**Searching crystals of three elements for a wanted effective hole mass**

Our candidates are 9 crystals of three elements. The goal is an effective hole mass of 2.113 mₑ, within 0.070 mₑ. Each calculation uses PBE in FLEUR and covers one crystal.

Here is the band gap of each candidate, as found in earlier calculations.

| candidate | band gap (eV) |
|---|---|
| ZrHfO4 (Cmmm) | 3.6 |
| Ba2SrO3 (P-3m1) | 2.5 |
| CaRh2O4 (spinel) | 1.2 |
| KYS2 (R-3m) | 2.4 |
| MgZn3O4 (Pm) | 1.3 |
| Sc7InN8 (P2/m) | 0.4 |
| Sr4Se3S (Pm-3m) | 2.3 |
| KTlBr2 (P-3m1) | 3.2 |
| InBN2 (P-4m2) | 0.7 |

Earlier results give us a rule of thumb for crystals of three elements. When the band gap is larger, the effective hole mass is mostly larger too. This guides which candidate we try.

We begin with Sr4Se3S and get 0.454 mₑ. The result is too low. We move to a larger band gap and take ZrHfO4 (3.6 eV). It gives 2.084 mₑ. Target met: ZrHfO4 comes out at 2.084 mₑ. In total we made two runs.